Finding the biaxial strain in its plane at which Hf2TeSeS2 (single layer) attains a chosen ionisation energy

Using WC in Quantum ESPRESSO, I searched for the biaxial strain in its plane at which the calculated ionisation energy of Hf2TeSeS2 (single layer) equals 5.600 eV to within 0.006 eV. The crystal structures were relaxed beforehand with r2SCAN. Calculations can be carried out only at the following settings: 0, +0.5, +1 and +1.5 %.

The first run, at 0 %, gave 5.554 eV.

My first run, at an end of the range of settings, fell short of the target. With every remaining setting on one side of it, I continued with +1 % and obtained 5.640 eV.

From a linear estimate through the last two points, the target should lie at roughly +0.53 %. I chose +0.5 % as the nearest available setting, which gave 5.596 eV.

This lies within the tolerance around the target of 5.600 eV, so I ended the search after three runs.